## The strain normal to the plane of Na2LiSbO4 (P-6m2) as the biaxial strain in the (0001) plane is varied

The aim was a strain normal to the plane of 0.82 % for Na2LiSbO4 (P-6m2), within 0.09 %, by varying the biaxial strain in the (0001) plane. Calculations used PBEsol in VASP. Only -1, -0.5, +0.5 and +1 % are available as settings for the runs.

A first calculation at +1 % yields −0.89 %. The current result is too low. Because a crystal that is stretched in a plane usually gets thinner across it, the search moved to +0.5 %, which gave −0.44 %.

A straight line through the last two runs points to about −0.90 %. The run at −1 %, the nearest setting, gives 0.86 %. The target was 0.82 %, and this result is within the tolerance. The search ended after three runs.